Calculations with UPET at the PET-OMat-S level were carried out candidate by candidate to find which of 12 crystals of space group I-4m2 that contain oxygen has a Young's modulus of 151.2 GPa within 6.0 GPa. Earlier calculations provide the mean nearest-neighbour distance for every candidate, as summarized below.

| candidate | mean nearest-neighbour distance (Å) |
|---|---|
| TaGaCu4O8 | 1.896 |
| CdCo2O3 | 2.041 |
| Lu2VAsO8 | 1.816 |
| TiSiO4 | 1.814 |
| GaCu4AsO8 | 1.847 |
| Hf2SiGeO8 | 1.771 |
| MgCdNi4O8 | 1.944 |
| HfGeO4 | 1.950 |
| MgCd4O5 | 2.165 |
| Mg4CdO5 | 2.021 |
| TaFeO4 | 1.997 |
| CdNi4HgO8 | 1.992 |

For crystals of space group I-4m2 that contain oxygen, earlier results indicate that the Young's modulus is mostly lower where the mean nearest-neighbour distance is larger. We use this to guide the choice.

1. The first candidate is MgCdNi4O8, with a calculated Young's modulus of 132.9 GPa.
2. Since the result falls short of the target, we moved to a smaller mean nearest-neighbour distance and calculated TaGaCu4O8 (1.896 Å), obtaining 87.4 GPa.
3. Contrary to the rule of thumb, the result for TaGaCu4O8 moved away from the target, which shows that the mean nearest-neighbour distance alone does not determine the outcome. With the result below the target, we turned to Hf2SiGeO8, whose mean nearest-neighbour distance of 1.771 Å is smaller, and found 247.5 GPa.
4. On a linear estimate, the target should be met at a mean nearest-neighbour distance near 1.846 Å. GaCu4AsO8, with a mean nearest-neighbour distance of 1.847 Å, is the nearest of the remaining crystals and gives 98.3 GPa.
5. On a linear estimate from the two most recent results, the target corresponds to a mean nearest-neighbour distance near 1.820 Å. The closest remaining candidate is Lu2VAsO8, at 1.816 Å. Its result is 151.7 GPa.

This crystal is therefore the one that was looked for, and the search ends after five runs.